The task is to find, among 13 crystals of space group I4mm, the one with a longitudinal speed of sound of 5.382 km/s within 0.090 km/s. Calculations with MACE-MPA-0 in MACE 0.3.16 treat the candidates one by one. Each candidate already has a calculated volume per atom from earlier work, listed here:

| candidate | volume per atom (Å³) |
|---|---|
| CoNi2Mo2 | 12.8 |
| BaNi2AsP | 19.3 |
| TiAlCu | 14.4 |
| ZrHfVN3 | 11.1 |
| KLi2CuO2 | 13.6 |
| ZrHfN2O | 17.8 |
| NaLi2CuO2 | 12.1 |
| CoNiRuSi6 | 13.8 |
| ZrHfTiN3 | 11.3 |
| CoPt3Si4 | 13.7 |
| AlCoRu | 12.5 |
| Al2CoRu | 12.7 |
| TaNbMoC3 | 11.1 |

Earlier results for crystals of space group I4mm show that those with a larger volume per atom mostly have a lower longitudinal speed of sound. This guides the choice of candidates.

BaNi2AsP comes first and gives 4.282 km/s. Since the value lies below the target, the search picks ZrHfN2O, whose volume per atom of 17.8 Å³ is smaller. It gives 5.370 km/s. After two runs, ZrHfN2O reaches the target with a value of 5.370 km/s.